# Share of Ge replaced by Sn as a means of fixing the lattice parameter c of SiGe3O8 (C2/m)

For SiGe3O8 (C2/m), the share of Ge replaced by Sn is sought that gives a lattice parameter c of 4.4549 Å, with a tolerance of 0.0200 Å. All runs use r2SCAN+D3(BJ) in the unnamed code. No setting other than 0, 33.3, 66.7 and 100 % can be used in the runs.

First setting: 0 %. Result: 4.3464 Å. Since the result at the extreme setting was already too low, the search continues on the one remaining side with 33.3 %, which gives 4.4472 Å. The result agrees with the target of 4.4549 Å to within the tolerance, so the search is complete after two runs.